**Adjusting strain along [0001] under uniaxial stress to obtain a given volume per atom for GaAlN2 (P3m1)**

The aim is to find, by calculation with PBEsol in VASP 6.6.1, the strain along [0001] under uniaxial stress for which the volume per atom of GaAlN2 (P3m1) equals 11.12 Å³ within 0.01 Å³. Calculations are available at 0, +1, +2 and +3 % and at no other settings.

We begin at 0 %, where the calculation yields 10.92 Å³. It is known that stretching a crystal usually gives it more volume. Given a value that is too low, the search turns to +2 %, where the result is 11.06 Å³. The linear estimate from the last two runs is about +2.9 %, and the nearest available setting, +3 %, yields 11.13 Å³. Since this falls within the tolerance, the search is complete.